Our task is to find, among 12 crystals that contain sodium, a crystal whose band gap is 0.42 eV, within 0.10 eV. Each candidate is calculated in turn with PBEsol, using VASP 6.6.1. Earlier calculations give the following values of formation energy for the candidates.

```
candidate            formation energy (eV/atom)
BaNa2IN (P4/mmm)                         -0.619
Na2FeO3 (Cmc2_1)                         -1.463
Na5CuSb2 (R-3m)                          -0.315
Na3LiV4O12 (C2)                          -2.364
NaNi2 (cubic Laves)                       0.314
NaMoO3F (P2_1/m)                         -2.271
Na2AgBiSb2 (P-4m2)                       -0.142
NaYPd10 (P6/mmm)                         -0.219
NaAg2SbTe4 (I-42m)                       -0.119
Na7LiO4 (P-43m)                          -1.278
Na2Be3S4 (P-6m2)                         -0.937
Na9SbP2 (Immm)                           -0.316
```

Earlier results for crystals that contain sodium show that those with a higher formation energy mostly have a smaller band gap. We use this to guide the choice.

The search opens with NaNi2. Its band gap is 0.00 eV. Since we are below the target, we choose a crystal with a lower formation energy. NaAg2SbTe4, at -0.119 eV/atom, gives 0.16 eV. A linear estimate from the last two results points to a formation energy of about -0.823 eV/atom. Of those left, Na2Be3S4 is nearest at -0.937 eV/atom. It gives 2.34 eV. A straight line through the last two results puts the target at a formation energy of about -0.217 eV/atom. Among the crystals left, NaYPd10 comes nearest, with -0.219 eV/atom, and it gives 0.00 eV. By a straight-line estimate, we want a formation energy of about -0.348 eV/atom. The remaining candidate closest to this is Na9SbP2, at -0.316 eV/atom, and it gives 0.55 eV. The result is above the target. We therefore try Na5CuSb2, with a higher formation energy of -0.315 eV/atom, and obtain 0.44 eV. This crystal meets the requirement, which completes the search.